In this part I wanted to find out at which pressure the density of TaSbO5 (I4mm) reaches 6.0 g/cm³, within 0.1 g/cm³. To answer this I ran calculations with LDA in VASP. Only 0, 5, 10 and 20 GPa could be used as settings in my runs.

I started at 10 GPa and got 5.4 g/cm³. The value so far was too low. Since pressure raises the density, I moved to 20 GPa, which gave 5.9 g/cm³. Because this result is within the tolerance of the target, I did not need any further runs.